### Finding a crystal of chosen maximum gap near the Fermi level among aluminium-doped crystals that contain oxygen

The aim is to find, among 10 aluminium-doped crystals that contain oxygen, one with a maximum gap near the Fermi level of 5.462 eV, to within 0.100 eV. The maximum gap near the Fermi level is calculated with PBE in VASP 6.6.1, one candidate at a time. For each candidate, the change in volume per atom from earlier calculations is as follows.

```
candidate  crystal structure                                                                defect  change in volume (%)
SiGeO4                   I-4  Al-doped, +2.25% biaxial strain in the (001) plane, cell of 24 atoms                  3.04
Mg4SiSnO8              F-43m                                            Al-doped, cell of 28 atoms                  0.45
MgZn3O4                 P3m1                                            Al-doped, cell of 32 atoms                 −0.18
BaSnO3      cubic perovskite                                            Al-doped, cell of 40 atoms                 −1.78
ZnSnO3                   R-3                                            Al-doped, cell of 40 atoms                 −2.07
Si2SnO6                   C2                                            Al-doped, cell of 36 atoms                 −0.14
Li4GeS3O              Cmc2_1                                            Al-doped, cell of 36 atoms                 −0.71
Si2N2O                Cmc2_1                                            Al-doped, cell of 30 atoms                  2.08
MgZn4O5                   Cm                                            Al-doped, cell of 30 atoms                 −0.18
SiO2                   I-42d     Al-doped, +1% biaxial strain in the (001) plane, cell of 24 atoms                  3.18
```

Earlier results for aluminium-doped crystals that contain oxygen show that those with a larger change in volume per atom mostly have a larger maximum gap near the Fermi level, which guides the choice.

1. The search starts with Al-doped MgZn4O5, which gives 1.123 eV.
2. The last result is too low, so a crystal with a larger change in volume per atom comes next: Al-doped SiO2, at 3.18 %. It gives 5.434 eV.

The result is close enough to the target, and the search among crystals stops here.